At which strain along [111] under uniaxial stress does the volume per atom of Mg2Si (antifluorite) reach 20.98 Å³, within 0.02 Å³? Calculations with r2SCAN in VASP 6.6.1 answer this. Calculations can be done for -1, 0, +1 and +2 % and for no other setting.

A run at 0 % comes first. It gives 21.11 Å³.

So far the result is too high. Since stretching a crystal usually gives it more volume, the next run uses -1 %. The result is 20.97 Å³.

The result lies within the tolerance. No further runs are needed.